### The substitution energy across carbon-doped crystals that contain nitrogen and the crystal closest to a target

Out of 11 carbon-doped crystals that contain nitrogen, we want the one with a substitution energy of 2.9 eV, within 0.1 eV. Candidates are calculated in turn with PET-OMat-S, using UPET. Earlier calculations provide the change in volume per atom for every candidate, listed in the following table.

```
candidate  crystal structure                     defect  change in volume (%)
Hf3VN4                  Cmmm  C-doped, cell of 32 atoms                 0.494
YSc2InN4               I-4m2  C-doped, cell of 32 atoms                 0.726
Si2GeN4               P2_1/m  C-doped, cell of 28 atoms                 1.226
TaNb3N4                P-6m2  C-doped, cell of 32 atoms                 0.326
TaNb4N5                P-6m2  C-doped, cell of 40 atoms                 0.258
Sc3ZrN4                Pm-3m  C-doped, cell of 32 atoms                 0.648
CrW2MoN4                  Cm  C-doped, cell of 24 atoms                 0.120
AlN                 wurtzite  C-doped, cell of 36 atoms                 1.450
MoN                 P6_3/mmc  C-doped, cell of 32 atoms                 0.235
Ga2PN                   P3m1  C-doped, cell of 36 atoms                −0.126
Ti2N                I4_1/amd  C-doped, cell of 30 atoms                 0.552
```

In earlier results for carbon-doped crystals that contain nitrogen, the substitution energy was mostly higher where the change in volume per atom was larger. This tells us which candidate to try next. The first candidate is C-doped TaNb3N4, and its substitution energy comes out as 1.4 eV. That is too low, so the next pick has a larger change in volume per atom: C-doped YSc2InN4, at 0.726 %. It gives 3.5 eV. Drawing a line through the last two points, the target sits near a change in volume per atom of 0.612 %. C-doped Sc3ZrN4 comes closest with 0.648 % and gives 2.9 eV. The search stops with this crystal, since it is the one we were looking for.